## Which pressure gives MgAl2GeC (P3m1) the right change in volume per atom

So, for MgAl2GeC (P3m1): which pressure brings its change in volume per atom to -1.70 %, to within 0.20 %? We'll work it out with PBE, using VASP 6.6.1. Keep in mind that the choices are 1.5, 3, 4.5 and 6 GPa. We can't do a run at any other setting.

At 3 GPa, the result is -3.41 %. The value is below the target, but one run doesn't tell us which way to move. At 4.5 GPa we get -4.91 %. From a straight line through the last two runs, the target should be around 1.3 GPa. We run at 1.5 GPa, the nearest available setting, and get -1.79 %. That lands inside the tolerance around the target of -1.70 %, so we stop.

Here is the whole sequence of runs, first to last.

| pressure (GPa) | change in volume (%) |
|---|---|
| 3 | -3.41 |
| 4.5 | -4.91 |
| 1.5 | -1.79 |